This section concerns the biaxial strain in the (001) plane needed for the density of Al4As3P (Pmm2) to reach 3.317 g/cm³, within a tolerance of 0.005 g/cm³. I ran PBEsol calculations in VASP 6.6.1 at successive settings. Calculations can be carried out only at the following settings: 0, +1, +2 and +3 %.

I began at 0 % and obtained 3.389 g/cm³. The value obtained so far was too high. Since stretching a crystal usually lowers its density, I chose +2 % as the next setting, which gave 3.327 g/cm³. The result approached the target but did not reach it. Going on to +3 % gave 3.300 g/cm³. No available setting reached the target. The neighbouring settings +2 % and +3 % gave results on either side of 3.317 g/cm³, but neither fell within the tolerance. The closer of the two was +2 %, with 3.327 g/cm³, and a linear interpolation between them places the target at about +2.4 %.